Which of 13 films with (110) faces that contain arsenic attains a minimum direct gap of 1.584 eV, within a tolerance of 0.100 eV? Candidates are calculated in turn, at the PBE level in VASP. The mean nearest-neighbour distance of every candidate is already known from previous calculations. The values are as follows.

| candidate | crystal structure | film | mean nearest-neighbour distance (Å) |
|---|---|---|---|
| NaAlAsI(110) | Fmmm | 8.8 Å | 2.66 |
| MgSnAs2(110) | I-42d | 8.7 Å | 2.61 |
| Ga5Sb2As3(110) | – | 10 Å, Sb at the surface | 2.50 |
| In3SbAs2(110) | – | 13 Å, Sb at the surface | 2.68 |
| In5Sb2As3(110) | – | 11 Å, Sb at the surface | 2.68 |
| Mg2As2O7(110) | C2/m | 10.3 Å | 1.77 |
| Al5As3P2(110) | – | 10 Å, P at the surface | 2.41 |
| AlAs(110) | zinc blende | 22.3 Å | 2.47 |
| Al5Sb2As3(110) | – | 10 Å, Sb at the surface | 2.49 |
| In2AsN(110) | – | 9 Å, N at the surface | 2.32 |
| B3AsP2(110) | – | 10 Å, As at the surface | 1.94 |
| ScAsO4(110) | I4_1/amd | 4.8 Å | 1.79 |
| RuOsAs4(110) | P2/m | 5.3 Å | 2.43 |

Earlier results for films with (110) faces that contain arsenic show that those with a larger mean nearest-neighbour distance mostly have a smaller minimum direct gap, and this guides the choice of candidate.

We begin with In5Sb2As3(110), which gives 0.349 eV. The value lies below the target, and In2AsN(110), whose mean nearest-neighbour distance of 2.32 Å is smaller, is tried next. The result is 0.197 eV. Contrary to the rule of thumb, In2AsN(110) has moved away from the target, and so the mean nearest-neighbour distance cannot be the only factor. We carry on with the remaining candidates. To raise the result, a candidate with a smaller mean nearest-neighbour distance is needed, and B3AsP2(110) (1.94 Å) is calculated next, giving 1.682 eV. B3AsP2(110) meets the target with 1.682 eV, after three runs.